## Searching crystals with the wurtzite structure for a given lattice parameter c

Which of 11 crystals with the wurtzite structure has a lattice parameter c of 6.82 Å, within 0.07 Å? The lattice parameter c was calculated for one candidate at a time with PBEsol in VASP.

Each candidate is listed below together with its known mean atomic mass.

\begin{tabular}{lr}
\hline
candidate & mean atomic mass (u) \\
\hline
GaSn & 94.22 \\
AlAs & 50.95 \\
VN & 32.47 \\
ZnTe & 96.49 \\
InN & 64.41 \\
NbN & 53.46 \\
InP & 72.90 \\
LiI & 66.92 \\
CuO & 39.77 \\
AgCl & 71.66 \\
GeSe & 75.80 \\
\hline
\end{tabular}

The selection is guided by earlier results for crystals with the wurtzite structure: in these, a higher mean atomic mass mostly goes with a larger lattice parameter c.

The value obtained for AlAs, the starting candidate, is 6.59 Å.

To raise the result, a candidate with a higher mean atomic mass is needed. NbN, at 53.46 u, gives 5.97 Å.

With NbN, the result departed from the target despite the rule of thumb. Other factors besides the mean atomic mass evidently play a part, and the search goes on. To raise the result, a candidate with a higher mean atomic mass is needed. InP, at 72.90 u, gives 6.81 Å.

This crystal meets the target within the tolerance and is the one sought.